For Li3AgBrCl3 (I4mm), find the strain along [110] under uniaxial stress at which the band gap comes to 2.155 eV within 0.010 eV. Each run is a calculation with PBE in GPAW. Runs can be done only at -2, -1, 0, +1 and +2 %.

To begin, 0 % is tried, giving 2.314 eV. Since the value is too high and a single run gives no direction, a second run follows at -2 %, with 2.428 eV.

A straight line through the last two runs reaches the target at about +2.8 %. The nearest available setting is +2 %, which gives 2.153 eV. Since this lies within the tolerance of the target value, no further runs are needed.